This search looks for the biaxial strain in the (0001) plane at which the in-plane stress of Si3C (R3m) comes to -0.956 GPa, to within 0.300 GPa. PBE calculations, run in VASP 6.6.1. We can compute at -2.4, -1.2, +1.2 and +2.4 %, and at no setting in between.

The starting run, at +1.2 %, yields 1.669 GPa. Current result: too high. Because more stretching needs more tensile stress, -1.2 % is the setting to try next. The run gives -0.789 GPa. The target is met within tolerance after two runs. No further runs.